Question for this entry: at which biaxial strain in the (11-20) plane does the volume per atom of BP (wurtzite) come to 11.845 Å³ (within 0.020 Å³)? I answer it with PBEsol runs in Quantum ESPRESSO 7.5. Runs are possible at 0, +0.75, +1.5 and +2.25 % and at no other setting.

At 0 % the result is 11.525 Å³.

Result is too low. From physics, stretching a crystal usually gives it more volume. Next I ran +1.5 %, and it gave 11.839 Å³. This is within tolerance, so the search ends after two runs.